Selecting one of the crystals that contain palladium by Fermi velocity

This section searches 12 crystals that contain palladium for one with a Fermi velocity of 2.817 ×10⁵ m/s within 0.080 ×10⁵ m/s. Each candidate's Fermi velocity is calculated in turn with LDA, using FLEUR MaX-R8.1. Each structure had already been relaxed with PBE, and these calculations were performed on the resulting geometries. Each candidate's mean atomic mass is known beforehand and is given in the table below.

| candidate | structure | mean atomic mass (u) |
|---|---|---|
| TaPd | P4/nmm | 143.69 |
| CoNiPd | P3m1 | 74.68 |
| Co2PdPt | Cmmm | 104.84 |
| Ni2PdPt | Pmmm | 104.72 |
| Ni2Pd | P-3m1 | 74.60 |
| Ni3Pd | I4/mmm | 70.62 |
| TaPd3 | I4/mmm | 125.05 |
| Ni2PdPt | P4mm | 104.72 |
| Pd2Rh | CdI2 type | 105.25 |
| FePd | R-3m | 81.13 |
| Fe2CoPd | R3m | 69.26 |
| NiPd3 | Cu3Au type | 94.49 |

Earlier results for crystals that contain palladium show that those with a higher mean atomic mass mostly have a higher Fermi velocity, and this guides the choice of candidates. First to be calculated is Ni3Pd, with a Fermi velocity of 2.358 ×10⁵ m/s. The result lies below the target. The next choice, FePd, has a higher mean atomic mass of 81.13 u and gives 3.643 ×10⁵ m/s. Drawing a straight line through the two latest results gives a mean atomic mass of about 74.37 u. Ni2Pd, with 74.60 u, is the nearest of those remaining and gives 2.392 ×10⁵ m/s. A straight line through the two most recent results gives an estimated mean atomic mass of 76.82 u for the target. CoNiPd, whose mean atomic mass of 74.68 u is the nearest available, gives 2.877 ×10⁵ m/s. That matches the target of 2.817 ×10⁵ m/s to within tolerance, so this crystal is the one sought, found after four runs.